The aim is to identify which of 8 films that contain hafnium has a net spin moment per atom of 0.905 μB, within 0.030 μB. The net spin moment per atom is calculated for one candidate at a time, using r2SCAN in the unnamed code. The geometries were taken from an earlier relaxation carried out with PBEsol. The table below lists the previously calculated density of states near the Fermi level for each of the candidates.

| candidate | crystal structure | film | DOS within 0.2 eV of the Fermi level (states/eV per atom) |
|---|---|---|---|
| HfVO4(010) | – | 13 Å, O at the surface | 0.2 |
| HfVSe4(001) | P2_1/c | 11.9 Å | 0.4 |
| HfMnGe(10-10) | P-62m | 17.0 Å | 0.5 |
| Hf2V2SeO7(010) | – | 13 Å, Se at the surface | 0.3 |
| Sr2HfRuO6(100) | I4/m | 11.2 Å | 0.2 |
| HfVN2(11-20) | P-6m2 | 8.9 Å | 0.5 |
| Hf2V2SO7(010) | – | 13 Å, S at the surface | 0.3 |
| Hf2Mn5Pd3Ge5(10-10) | – | 10 Å, Hf at the surface | 0.5 |

For films that contain hafnium, previous results indicate that the net spin moment per atom is mostly larger where the density of states near the Fermi level is higher. The next candidate is chosen on this basis.

1. For HfVO4(010), the first crystal considered, the calculation gives 0.167 μB.
2. As the result is too low, a candidate with a higher density of states near the Fermi level is taken next. For HfVSe4(001) (0.4 states/eV per atom), the calculation gives 0.169 μB.
3. The value lies below the target. The search therefore moves to HfMnGe(10-10), whose density of states near the Fermi level of 0.5 states/eV per atom is higher, and obtains 0.913 μB.

This is the crystal that was sought, and the search concludes here.